**Finding the biaxial strain in the (0001) plane that gives MgZnSe2 (P3m1) a chosen volume per atom**

My aim was to find the biaxial strain in the (0001) plane for which the volume per atom of MgZnSe2 (P3m1) comes to 24.2 Å³ with an accuracy of 0.1 Å³. I did this with PET-OMAD-S in UPET. The settings available to me were 0, +0.8, +1.6 and +2.4 %, and no others.

The first calculation was at +1.6 %, and the result was 24.7 Å³. The value so far was too high. Since stretching a crystal usually gives it more volume, I moved to +0.8 %, which gave 24.5 Å³. The straight line through the two most recent points meets the target at about −0.40 %, so I chose 0 % as the nearest possible setting. This gave 24.2 Å³. That is close enough to the target of 24.2 Å³, and the search ended after three runs.

I have collected every run in the following table, keeping the order in which they were done.

```
strain (%),volume per atom (Å³)
1.6,24.7
0.8,24.5
0,24.2
```